This section searches 11 crystals that contain zirconium for a transverse speed of sound of 3.58 km/s within 0.06 km/s, calculating one candidate after another with r2SCAN in VASP 6.6.1.

Values of volume per atom for the candidates, from earlier calculations:

| candidate | structure | volume per atom (Å³) |
|---|---|---|
| Zr2PC | P4/mmm | 15.9 |
| ZrPd3 | Cu3Au type | 16.0 |
| ZrSi | Cmcm | 17.6 |
| ZrCo2Si2 | I4/mmm | 13.3 |
| ZrAl3 | Cu3Au type | 17.0 |
| Zr3GeO8 | Cmmm | 12.0 |
| Zr2CN | Pmmn | 12.6 |
| BaZr2PbO6 | P4/mmm | 14.6 |
| ZrS2 | Fd-3m | 23.8 |
| Ba2ZrPbO6 | P4/mmm | 15.4 |
| ZrHfC2 | P4/mmm | 12.8 |

Among crystals that contain zirconium, a larger volume per atom has in earlier results mostly gone with a lower transverse speed of sound. The choice of candidates follows this rule.

1. Ba2ZrPbO6 is calculated first. Its transverse speed of sound is 3.48 km/s.
2. Since the value lies below the target, BaZr2PbO6 is chosen for its smaller volume per atom of 14.6 Å³. It yields 3.58 km/s.

With this result the crystal matches the target of 3.58 km/s within the tolerance, and the search stops.